**Which of the crystals of space group P-4 comes closest to the wanted band gap**

The question here is which of 13 crystals of space group P-4 has a band gap of 3.04 eV, within 0.20 eV, where the band gap is calculated with PBEsol in VASP 6.6.1 one candidate at a time.

Below is the volume per atom of every candidate as obtained in earlier calculations.

```
candidate,volume per atom (Å³)
Si3SnO8,16.4
La2Y2ScAl3O12,10.9
ZnHgSiSe2S2,22.7
InCuSeS,22.4
TaNb2AsO10,13.2
Ge3SnSe8,27.7
Ta3VO10,13.6
AlCuSeS,19.6
Ta3VS10,22.2
TlCuSeS,23.4
La3Sc2Al2BiO12,11.8
Sr4MgCdSi4O14,14.3
GaCuSeS,19.9
```

Among crystals of space group P-4, a larger volume per atom has mostly gone together with a smaller band gap in earlier results. We use this to choose the next candidate. The search begins with La2Y2ScAl3O12, at 3.48 eV. That is too high, so a crystal with a larger volume per atom is next: TaNb2AsO10, whose volume per atom is 13.2 Å³. It gives 2.84 eV. With 2.84 eV, TaNb2AsO10 meets the target of 3.04 eV, and the search ends after two runs.